## Tuning the density of SrCu2Sb2 (P4/nmm) through the biaxial strain in the (001) plane

At which biaxial strain in the (001) plane does the density of SrCu2Sb2 (P4/nmm) come to 7.021 g/cm³, within 0.008 g/cm³? This is determined here by calculations with PET-OMAD-S, carried out in UPET. Runs can be performed at -1, -0.5, 0, +0.5 and +1 %, and at no settings in between.

The first run, at +0.5 %, gives 6.964 g/cm³.
At this point the result is too low. It is known that stretching a crystal usually lowers its density. This points the search toward -0.5 %, where the value is 7.037 g/cm³.
Since the results at -0.5 % and +0.5 % bracket the target, 0 % is tried next and yields 6.999 g/cm³.
Both neighbouring settings, -0.5 % and 0 %, miss the tolerance, although the target of 7.021 g/cm³ lies between their results. The search therefore reports -0.5 % as the closest, with 7.037 g/cm³. Interpolating linearly between the two results gives an estimate of about -0.29 %.